The question was which of 14 crystals that contain nitrogen had a volume per atom of 7.36 Å³, within 0.20 Å³. It was answered by vdW-DF-cx calculations in Quantum ESPRESSO, one candidate after another. The mean atomic mass was available for all candidates before the search and is shown in the following table.

| candidate | mean atomic mass (u) |
|---|---|
| BN (P-6m2) | 12.41 |
| Zr3TiN4 (Pm-3m) | 47.20 |
| ZnGeN2 (R3m) | 41.51 |
| WMoN2 (P3m1) | 76.95 |
| TiMo3N4 (Pm-3m) | 48.97 |
| Al4PN3 (Amm2) | 22.62 |
| B4PN3 (Amm2) | 14.53 |
| La3InN (Pm-3m) | 109.11 |
| ZrCdN2 (R-3m) | 57.91 |
| Hf2Nb2PC2N (I4/mmm) | 76.47 |
| Hf3TiN4 (Pm-3m) | 79.92 |
| RuWN2 (P3m1) | 78.23 |
| TaWN2 (P3m1) | 98.20 |
| ZrHgN2 (R-3m) | 79.96 |

Among crystals that contain nitrogen, a higher mean atomic mass mostly went with a larger volume per atom in earlier results, and the search made use of this. The first candidate was WMoN2, with a volume per atom of 11.59 Å³. To bring the value down, a lower mean atomic mass was needed. Zr3TiN4, with a mean atomic mass of 47.20 u, came next and gave 11.36 Å³. The result was above the target, and the next candidate was chosen with a lower mean atomic mass. This was B4PN3 (14.53 u), which gave 7.34 Å³. This was the crystal that had been looked for, and the search ended after three runs.